Question: which of 11 crystals of space group R-3c has a band gap of 4.7 eV, within 0.2 eV? The band gap is calculated for one candidate at a time with HSE03 in VASP. Structures used here had been relaxed beforehand with PBE. Known values of mean atomic mass for all candidates are given in the following table.

| candidate | mean atomic mass (u) |
|---|---|
| AlInO3 | 38 |
| Rb3AuO2 | 81 |
| NbCuO3 | 41 |
| In2O3 | 56 |
| Ga2O3 | 37 |
| NaNO3 | 17 |
| ScInO3 | 42 |
| Tl2O3 | 91 |
| Bi2O3 | 93 |
| Rb3InO2 | 67 |
| Y2O3 | 45 |

As earlier results for crystals of space group R-3c show, a higher mean atomic mass usually means a smaller band gap. Candidates are chosen with this in mind.

1. Starting with Ga2O3 gives a band gap of 3.8 eV.
2. That is too low, so a crystal with a lower mean atomic mass is next: NaNO3, with a mean atomic mass of 17 u. It gives 4.7 eV.

Target of 4.7 eV met. This crystal is the one the search was after.